## In search of the right strain along [100] under uniaxial stress: the effective hole mass of WMo3O12 (Pm)

My question here is simple: what strain along [100] under uniaxial stress brings the effective hole mass of WMo3O12 (Pm) to 1.724 mₑ, give or take 0.006 mₑ? To find out, I ran rev-vdW-DF2 calculations in Quantum ESPRESSO. The settings available to me were limited to -2.4, -1.2, 0, +1.2 and +2.4 %.

I began with 0 %, which gives 1.743 mₑ.

The result is too high, and I do not yet know which way to turn. At −1.2 %, I get 1.727 mₑ. This is within the tolerance, so the search is over.